The question addressed here is at which pressure the lattice parameter c of YAlO3 (R32) comes to 13.54 Å within 0.02 Å. Calculations with PBEsol in the unnamed plane-wave code provide the answer. Calculations are available only at the settings 0, 2, 4, 6 and 8 GPa.

The opening run is made at 0 GPa and gives 13.77 Å. It is known that pressure usually shortens the lattice parameters. As the result so far is too high, the search moves to 2 GPa, where the value is 13.69 Å. Following a straight line through the two latest results leads to about 5.8 GPa. The nearest setting, 6 GPa, produces 13.53 Å. This satisfies the tolerance, which concludes the search.